We search 12 films with (010) faces for a net spin moment per atom of 1.133 μB, allowing 0.090 μB either way. One candidate at a time, the net spin moment per atom is calculated with PBE in SIESTA. The atomic positions and cell shapes were relaxed in advance, using PBEsol. The table below gives the density of states near the Fermi level for each candidate, taken from earlier calculations.

```
candidate          crystal structure                    film  DOS within 0.2 eV of the Fermi level (states/eV per atom)
FeCoB(010)                      Ima2                   7.5 Å                                                       0.82
NbVO4(010)                    P2_1/c                   7.1 Å                                                       0.54
CoNiB(010)                      Ima2                   4.9 Å                                                       1.05
CrW2MoN4(010)                     Cm                   7.1 Å                                                       0.57
TiNbO4(010)                     Pnc2                   7.0 Å                                                       0.42
MnMo(010)                       Cmmm                   8.5 Å                                                       1.08
TaCrO4(010)                     Cmmm                  13.1 Å                                                       0.12
AlFeCo2(010)                       –  8 Å, Al at the surface                                                       0.90
FeTe2(010)                      Pnnm                  15.4 Å                                                       0.60
Mn3AuPd2(010)                   Cmmm                   6.0 Å                                                       0.59
Fe5Ni(010)                      Cmmm                   5.9 Å                                                       0.90
Fe3Ni5Pd2B10(010)                  –  7 Å, Pd at the surface                                                       0.43
```

Earlier results for films with (010) faces show that those with a higher density of states near the Fermi level mostly have a larger net spin moment per atom as well. We use this to guide the choice among the candidates.

Starting with Fe3Ni5Pd2B10(010), we find a net spin moment per atom of 0.115 μB. The value lies below the target, so we turn to FeCoB(010), whose density of states near the Fermi level of 0.82 states/eV per atom is higher. It comes out at 1.078 μB. This is the crystal that meets the target, found after two runs.